The question is which of 11 crystals of two elements has a minimum optical phonon frequency of 74 cm⁻¹, within 8 cm⁻¹. The minimum optical phonon frequency is calculated with PET-OMAD-S+D3(BJ) in UPET, one candidate at a time.

The bulk modulus for each candidate, from earlier calculations:

```
candidate  structure  bulk modulus (GPa)
InAs        wurtzite                  59
CdSe        wurtzite                  56
Sn3N4          I-43d                  78
InP         wurtzite                  70
AlAs        wurtzite                  70
SnC7           P-43m                 285
Sb2Se3          R-3m                  49
Sb2S3           R-3m                  47
InN         wurtzite                 139
InSb        wurtzite                  42
AlN         wurtzite                 202
```

For crystals of two elements, earlier results show a higher minimum optical phonon frequency mostly in those with a higher bulk modulus. The search follows this.

The first candidate is InSb, with a minimum optical phonon frequency of 27 cm⁻¹. The result is below the target, so I took Sn3N4, with a higher bulk modulus of 78 GPa. It gives 69 cm⁻¹. This crystal is the one being sought, so the search ends after two runs.